Among 11 crystals of four elements, the one with a bulk modulus of 77.9 GPa, within 6.0 GPa, was sought by calculating one candidate after another with SevenNet-l3i5 in SevenNet. Earlier calculations give the volume per atom of every candidate, and these values are collected in the following table.

| candidate | structure | volume per atom (Å³) |
|---|---|---|
| Ca3TiBi2C | P-6m2 | 25.89 |
| LaCeTa2Te2 | P4mm | 29.62 |
| TaRuPb2O6 | P4/mmm | 13.32 |
| LaYSi2O7 | C2/m | 14.12 |
| Hf3Mo3Si2C4 | P-3m1 | 13.24 |
| Ni3Pd2PtSi2 | Pm | 12.98 |
| Zr2Si2SO7 | Cm | 12.94 |
| LiNbSO | Imm2 | 16.09 |
| Nb7WCN5 | Amm2 | 12.22 |
| Hf3Co3Si2Ge | P-6 | 14.69 |
| In4TeSeO4 | Cmmm | 16.68 |

The choice of candidates was guided by a trend seen earlier for crystals of four elements: where the volume per atom is larger, the bulk modulus is mostly lower.

The first calculation, for LaYSi2O7, gives a bulk modulus of 120.3 GPa.

Since the result lies above the target, the next candidate has a larger volume per atom. It is In4TeSeO4, at 16.68 Å³, and it gives 75.0 GPa.

This is the crystal the search was looking for, so no further candidates were examined.